## Search among crystals that contain platinum for a target net spin moment per atom

Among 14 crystals that contain platinum, a crystal with a net spin moment per atom of 1.053 μB, within 0.040 μB, is sought. Calculations with PBEsol+SOC in VASP are carried out for one candidate after another. Relaxation of the crystal structures had been carried out with PBEsol in advance. Listed below, for each candidate, is the density of states near the Fermi level as obtained in earlier calculations.

```
candidate   structure  DOS within 0.2 eV of the Fermi level (states/eV per atom)
CoCuPdPt         Pmmm                                                       1.34
CoPt3      Cu3Au type                                                       1.38
Co2NiPt        P4/mmm                                                       1.05
Ni3Pt      Cu3Au type                                                       1.67
FeCoPdPt         Pmmm                                                       0.75
CoPdPtRu         Pmmm                                                       1.51
FeCo2Pt        P4/mmm                                                       1.05
Co3Pt2          P-3m1                                                       0.97
FePt           P4/mmm                                                       0.68
Co7Pt           Fm-3m                                                       1.15
CoPt           P4/mmm                                                       1.16
FeCoNiPt         Pmmm                                                       0.74
Mn2PdPt          Pmmm                                                       0.49
Ni2Pt       CdI2 type                                                       1.58
```

The choice was guided by earlier results for crystals that contain platinum, in which the net spin moment per atom is mostly smaller where the density of states near the Fermi level is higher.

The search begins with Ni3Pt, which gives 0.545 μB.

With the result too low, CoCuPdPt is taken next, as its density of states near the Fermi level of 1.34 states/eV per atom is lower. It gives 0.643 μB.

The last value lies below the target. Moving to a lower density of states near the Fermi level, Co2NiPt (1.05 states/eV per atom) is calculated, and 1.127 μB is obtained.

With the result too high, Co7Pt is taken next, as its density of states near the Fermi level of 1.15 states/eV per atom is higher. It gives 1.481 μB.

The result for Co7Pt has moved away from the target, against the rule of thumb, so the density of states near the Fermi level is not all that counts. The search is continued. With the result too high, CoPt is taken next, as its density of states near the Fermi level of 1.16 states/eV per atom is higher. It gives 1.076 μB.

The target 1.053 μB is thereby met, so this crystal was taken as the one looked for.